### Candidates among crystals of space group I-4 for a required minimum direct gap

Which of 9 crystals of space group I-4 has a minimum direct gap of 1.13 eV, within 0.20 eV? The minimum direct gap is calculated with HSE06@PBE in GPAW, one candidate at a time. The crystal structures were relaxed beforehand with PBE.

Known values of the mean atomic mass are given for all candidates in the following table.

```
candidate   mean atomic mass (u)
LuTaSi2O8                  45.01
AlGaAu2S4                  77.36
Zn2WMoO8                   44.88
CsLiTeO4                   47.35
BPO4                       17.63
Si9Sn                      37.15
BaSrZrHfO6                 59.07
AlGa4P5                    46.07
AlIn4P5                    64.11
```

For crystals of space group I-4, a smaller minimum direct gap has mostly been found together with a higher mean atomic mass in earlier results, and candidates are chosen on this basis.

1. For BPO4, the first candidate, a minimum direct gap of 9.41 eV is calculated.
2. Since the result is too high, a higher mean atomic mass is required. The candidate AlGaAu2S4 (77.36 u) gives 1.19 eV.

The crystal looked for is thus identified, its result matching the target of 1.13 eV.